Finding the wanted maximum zone-centre phonon frequency without LO shift among crystals that contain scandium

Goal: among 13 crystals that contain scandium, one with a maximum zone-centre phonon frequency without LO shift of 595.9 cm⁻¹, within 20.0 cm⁻¹. The maximum zone-centre phonon frequency without LO shift is calculated per candidate with PET-OMat-S in UPET.

The following table gives the bulk modulus of the candidates, taken from earlier calculations.

```
candidate  structure  bulk modulus (GPa)
ErScC4          Pmmm              171.41
ScAl2GaN4         Cm              166.64
SmScIr4        F-43m              198.27
Sc6Cr2CN       Fm-3m              102.68
Y2Sc3N5       I4/mmm              170.00
Sc5Al3N8          Pm              207.25
ScRuBi2O6         R3              113.65
Sc7AlN8         P2/m              196.91
YSc3In2N6       C2/m              170.72
ScTe       NiAs type               64.56
ScAlIn2N4        R3m              185.79
Sc5AlInN7         Cm              190.26
KScGa8          C2/m               46.69
```

Earlier results for crystals that contain scandium show that those with a higher bulk modulus mostly have a higher maximum zone-centre phonon frequency without LO shift. This guides the choice of the next candidate.

1. Starting with ScAl2GaN4, we get 695.6 cm⁻¹.
2. This is too high, so the next candidate has a lower bulk modulus: ScRuBi2O6, with 113.65 GPa. It gives 611.6 cm⁻¹.

The result matches the target of 595.9 cm⁻¹, so this is the crystal sought. The search ends after two runs.